## Locating the share of P replaced by As at which InP (zinc blende) reaches a target volume per atom

The aim is to find the share of P replaced by As that brings the volume per atom of InP (zinc blende) to 26.67 Å³, within 0.08 Å³. We answer this with GFN1-xTB in tblite. The available settings are limited to 0, 25, 50, 75 and 100 %.

A first run at 100 % gives a value of 28.18 Å³. The result at the extreme setting exceeds the target, which leaves settings on a single side. Of these, 50 % is the next to run, and it returns 27.26 Å³.

A straight line through the last two runs reaches the target at about 18 %. The nearest available setting is 25 %, which gives 26.93 Å³. A linear estimate from the last two runs places the target near 5 %. We run the closest available setting, 0 %, and obtain 26.67 Å³. The result meets the target of 26.67 Å³ within the tolerance, so the search stops after four runs.